Calculations with PET-OMAD-S in UPET 0.3.1 are used to answer one question: at which biaxial strain in the (001) plane does W2Si3C5 (I-4m2) reach a volume per atom of 11.08 Å³, within 0.02 Å³? Runs can only be made at -3, -2, -1 and 0 %.

At 0 %, the starting point, the value comes out as 11.32 Å³. Here the result is too high. Since stretching a crystal usually gives it more volume, we can tell where to look rather than guess. The next run uses -1 %, and it yields 11.20 Å³. From the last two points, a straight line predicts the target at roughly -2.0 %. At -2 %, the nearest available setting, we get 11.08 Å³. This is within the tolerance of the target, so the search ends after three runs.